## Finding the biaxial strain in the (010) plane that gives NbW2MoSe8 (Pmm2) a chosen in-plane stress

We searched for the biaxial strain in the (010) plane that gave NbW2MoSe8 (Pmm2) an in-plane stress of -2.8 GPa, within 0.4 GPa. The calculations used PBE+D3(BJ) in VASP. Runs were possible only at -1.5, -0.75, +0.75 and +1.5 %.

The search began at +1.5 %, which gave 3.1 GPa. The current value was too high. The next step followed from the fact that more stretching needs more tensile stress. We chose +0.75 %. It gave 1.6 GPa.

A linear estimate put the target at about -1.45 %. The next run used -1.5 %, the nearest setting. Result: -3.5 GPa. One result at -1.5 % was on one side and one at +0.75 % on the other. We ran at -0.75 %, between them, and got -1.7 GPa. Results for the neighbouring settings -1.5 % and -0.75 % bracketed the target of -2.8 GPa. Neither was close enough. The best was -1.5 %, with -3.5 GPa. A straight line between the two results hit the target at about -1.21 %. No setting was found.